# Searching among crystals that contain indium for a given band gap

Calculations with r2SCAN, carried out in the unnamed code for one candidate after another, are used to find which of 13 crystals that contain indium has a band gap of 1.96 eV within 0.08 eV. Geometries were taken from an earlier relaxation with PBEsol. The table below lists the mean atomic mass of each candidate, which is already known.

<table>
<tr><th>candidate</th><th>mean atomic mass (u)</th></tr>
<tr><td>Ga8In2Sb5As5 (Cm)</td><td>88.5</td></tr>
<tr><td>In4Te3O3 (Cm)</td><td>89.0</td></tr>
<tr><td>InSb (CsCl type)</td><td>118.3</td></tr>
<tr><td>LiIn2Ru (Heusler)</td><td>84.4</td></tr>
<tr><td>Ti2InNi2 (P4_2/mnm)</td><td>65.6</td></tr>
<tr><td>Al2In4Sb3P3 (Cm)</td><td>81.0</td></tr>
<tr><td>In2O3 (Ia-3)</td><td>55.5</td></tr>
<tr><td>AlGaInAs3 (C222_1)</td><td>72.7</td></tr>
<tr><td>In2AuSb2 (C2/c)</td><td>134.0</td></tr>
<tr><td>Al2GaInS5O (P1)</td><td>41.5</td></tr>
<tr><td>Ga3InCu4O8 (P-3m1)</td><td>44.1</td></tr>
<tr><td>AlGa2In2As5 (R3m)</td><td>77.1</td></tr>
<tr><td>Y4AlGaIn4N10 (Pm)</td><td>52.6</td></tr>
</table>

For crystals that contain indium, earlier results link a higher mean atomic mass to a smaller band gap in most cases. The choice of the next candidate follows this rule.

The search starts with In2AuSb2. Its band gap is 0.00 eV. With the last value too low, Ti2InNi2 is taken next, as its mean atomic mass (65.6 u) is lower. The calculation yields 0.00 eV. Being too low, the value points to a lower mean atomic mass. Accordingly, Al2GaInS5O (41.5 u) is calculated next, giving 1.94 eV. Since this falls within the tolerance, the search is complete and this crystal is the answer.